Finding the pressure that gives ZrHf3O8 (Cmmm) the wanted mean nearest-neighbour distance

The task here is to find the pressure at which ZrHf3O8 (Cmmm) has a mean nearest-neighbour distance of 2.1915 Å, allowing 0.0010 Å either way. The calculations use MACE-MPA-0 in MACE 0.3.16. For this question, I am limited to 0, 2.5, 5 and 7.5 GPa.

At 0 GPa the calculation gives 2.1983 Å.
My result is too high at this point. Since pressure usually brings the atoms closer together, the next setting should be 5 GPa. It gives 2.1840 Å.
If I draw a straight line through the last two results, it meets the target near 2.4 GPa. I run the closest available setting, 2.5 GPa, and obtain 2.1910 Å.
The result is close enough to the target, so I end the search after three runs.